From 8 crystals of space group Imm2, a crystal with a band gap of 2.54 eV, within 0.10 eV, was sought. Each candidate was calculated individually with AM05 in SIESTA. Before the properties were calculated, each structure had been relaxed at the PBEsol level.

The following table gives the mean atomic mass of each candidate, which was available beforehand.

```
candidate,mean atomic mass (u)
InAgBi,143.89
ZnCdHgSe3,102.55
Si2GeSnO8,31.29
CaHfAl2O6,36.85
BaHfAl2O6,46.58
AlGaInSb3,96.13
SrHfAl2O6,41.61
ZnCdHgS3,79.09
```

For crystals of space group Imm2, previous results indicated that a higher mean atomic mass was mostly accompanied by a smaller band gap. This trend was used to choose the next candidate. Starting with CaHfAl2O6, we obtained 4.12 eV. As the last result was too high, the search moved to a higher mean atomic mass and took ZnCdHgS3 (79.09 u), giving 0.89 eV. From the last two results, a straight line indicated a mean atomic mass of about 57.51 u. Of the crystals not yet calculated, BaHfAl2O6 (46.58 u) was closest and gave 3.80 eV. No further candidate was calculated. Taken together, the results and the search rule indicated mean atomic mass between 46.58 u and 79.09 u for the wanted crystal, yet no untried candidate had a value there. Of all the results, that of BaHfAl2O6 came closest, with 3.80 eV.